## Exercise: the biaxial strain in the (0001) plane that gives Hf2V3N5 (R-3m) a chosen density

Problem: for Hf2V3N5 (R-3m), which biaxial strain in the (0001) plane brings the density to 9.82 g/cm³ within 0.01 g/cm³? Each trial is a SevenNet-l3i5 calculation in SevenNet. The available settings are limited to -0.8, 0, +0.8 and +1.6 %.

A first run at +1.6 % yields 9.65 g/cm³. So far the result is too low, and stretching a crystal usually lowers its density. This points to +0.8 %, which gives 9.71 g/cm³.

By a straight line through the last two runs, the target lies at about -0.67 %. Running -0.8 %, the closest available, yields 9.82 g/cm³. This matches 9.82 g/cm³ within the tolerance, which ends the search.